We are looking among 11 crystals of space group Imm2 that contain tin for one with a longitudinal speed of sound of 4.4 km/s, give or take 0.1 km/s. Each candidate is calculated separately with GFN1-xTB in tblite. Earlier calculations provide the volume per atom for every candidate, listed in the following table.

| candidate | volume per atom (Å³) |
|---|---|
| Si4Ge5Sn | 23.9 |
| Si3Ge5Sn2 | 24.8 |
| SiGeSn2 | 27.8 |
| Si4SnC5 | 11.6 |
| Ge7Sn3 | 26.5 |
| Si7GeSn2 | 24.0 |
| Si3Ge2Sn | 24.2 |
| SiGe7Sn2 | 25.4 |
| Ge9Sn | 25.0 |
| Si3GeSn2 | 25.5 |
| SiGe2Sn3 | 28.1 |

The choice follows a trend seen for crystals of space group Imm2 that contain tin. Earlier results show that a larger volume per atom mostly comes with a lower longitudinal speed of sound. For Si3Ge5Sn2, the first candidate, the longitudinal speed of sound is 5.0 km/s. That is too high, so the next pick has a larger volume per atom: Ge7Sn3, at 26.5 Å³. It gives 4.4 km/s. So this crystal is the one we were looking for.